We search for the biaxial strain in the (001) plane at which the mean nearest-neighbour distance of Ta2NbVO8 (Cmm2) reaches 2.011 Å within 0.001 Å, computing each run with PBEsol in GPAW. Runs are possible only at -1, 0, +1 and +2 %, and the search therefore stays within this set.

We start at 0 % and obtain 1.995 Å.

So far the value is too low. We know that stretching a crystal usually moves its atoms apart. The next run therefore uses +2 % and returns 2.011 Å. This lies within the tolerance, and the search ends after two runs.